**Finding the strain along [100] under uniaxial stress that gives BaSrTi2O6 (P4mm) a chosen minimum direct gap**

This search looks for the strain along [100] under uniaxial stress that gives BaSrTi2O6 (P4mm) a minimum direct gap of 2.402 eV. The tolerance is 0.008 eV. Each run uses PBEsol in Quantum ESPRESSO 7.5. The crystal structures were relaxed beforehand with PBE. Settings are fixed in advance. They are -1.2, 0, +1.2 and +2.4 %, and runs are possible at these only.

A first calculation at 0 % gives 2.380 eV.
The value is below the target. One run does not show which way to go. So a second run is made at -1.2 %, giving 2.419 eV.
-1.2 % and 0 % are neighbouring settings. The target of 2.402 eV lies between their results. Neither result is within the tolerance. The closest is -1.2 %, at 2.419 eV. A straight line between the two results reaches the target at about -0.7 %.